Finding a suitable formation energy among crystals that contain lead

The aim is to find, among 17 crystals that contain lead, a crystal with a formation energy of -0.638 eV/atom, allowing 0.100 eV/atom. Calculations with MACE-MPA-0 in MACE are done for one candidate after another.

For each candidate, the table below lists the mean nearest-neighbour distance obtained in earlier calculations.

\begin{tabular}{lrr}
\hline
candidate & structure & mean nearest-neighbour distance (Å) \\
\hline
LuNbPb2O6 & Fm-3m & 2.216 \\
CaCd2PbO4 & P4/mmm & 2.316 \\
InPbSe2 & P4/mmm & 3.039 \\
Ba2NbPbO6 & Amm2 & 2.161 \\
La2MgPb & P6\_3/mmc & 3.041 \\
Zr4ZnPbC2 & P-6m2 & 2.500 \\
Ge4PbTe2Se3 & I4mm & 2.738 \\
MgPb4Se4S & I4mm & 2.864 \\
Si4Ge3Pb4C5 & Pm & 2.112 \\
CuPbSO & Pmmm & 2.326 \\
HfCuPbO4 & I4mm & 2.082 \\
HgPb2TeSe2 & Immm & 3.034 \\
KLaHfPbO6 & F-43m & 2.241 \\
HfTiPb2O6 & Pmm2 & 2.059 \\
Li2SiPb & P6\_3/mmc & 2.865 \\
SiGe2Pb3 & P3m1 & 2.716 \\
ZrTaPb2O6 & P4/mmm & 2.224 \\
\hline
\end{tabular}

Among crystals that contain lead, a larger mean nearest-neighbour distance has mostly gone together with a higher formation energy in earlier results, and the search makes use of this.

The first candidate is InPbSe2, and its formation energy comes out as -0.487 eV/atom. Being above the target, this result leads us to HgPb2TeSe2, which has a smaller mean nearest-neighbour distance of 3.034 Å. The calculation returns -0.344 eV/atom. Against the guiding tendency, HgPb2TeSe2 ends up further from the target, a reminder that the mean nearest-neighbour distance is not all that counts. We carry on. As the value is too high, the next candidate should have a smaller mean nearest-neighbour distance. For MgPb4Se4S, with 2.864 Å, the calculation gives -0.662 eV/atom. This crystal is therefore the one being looked for, and the search stops.